The target was a formation energy of −0.4936 eV/atom, with a tolerance of 0.0300 eV/atom, and the candidates were 10 crystals that contain indium. Each run used r2SCAN in GPAW and covered a single candidate.

Before any runs were made, the mean atomic mass of every candidate was available, and the table listed it.

| candidate | structure | mean atomic mass (u) |
|---|---|---|
| InAgAu | half-Heusler | 139.89 |
| InSe | I4/mcm | 96.90 |
| YScInN3 | P3m1 | 48.45 |
| GaInBi2 | P4/mmm | 150.63 |
| In3AuAs2Se2 | P-4m2 | 106.15 |
| Al2InSbP2 | I-4m2 | 58.75 |
| YInN2 | C2/m | 57.94 |
| Zr10AlIn6Sn | P-31m | 97.05 |
| In8Sb3As2P3 | Pm | 95.41 |
| InCd2AuSe4 | I-42m | 106.56 |

The choice was guided by earlier results for crystals that contain indium: among them, a higher mean atomic mass mostly came with a higher formation energy.

The first candidate was InSe, whose formation energy came out as −0.5647 eV/atom. The last value fell short of the target, so In3AuAs2Se2, with its higher mean atomic mass of 106.15 u, was calculated next, giving −0.3831 eV/atom. The linear estimate from the last two runs was a mean atomic mass of about 100.52 u. Among the crystals left, Zr10AlIn6Sn, at 97.05 u, was nearest, and its calculation gave −0.4365 eV/atom. The search was closed after three runs. Based on what had been computed and on the rule that steered the choice of candidates, a mean atomic mass between 96.90 u and 97.05 u was expected for the wanted crystal. No untried candidate fell between those bounds. The result nearest to the goal was −0.4365 eV/atom, obtained for Zr10AlIn6Sn.